Here, PET-MAD-S 1.6 calculations in UPET 0.3.1 locate the share of W replaced by Mo that gives WO3 (P6/mmm) a transverse speed of sound of 4.616 km/s to within 0.060 km/s. Only the settings 0, 33.3, 66.7 and 100 % are available for this search.

Starting at 33.3 %, the calculation gives 4.434 km/s.

The value is too low, and a single run gives no direction, so the next run uses 0 %. It yields 4.163 km/s.

A straight line through the last two runs reaches the target at about 56 %. The nearest available setting is 66.7 %, and it gives 4.742 km/s.

No available setting meets the target of 4.616 km/s. It lies between the results for the neighbouring settings 33.3 % and 66.7 %, neither of which comes close enough. The nearer one, 66.7 %, gives 4.742 km/s, and linear interpolation places the target near 53 %.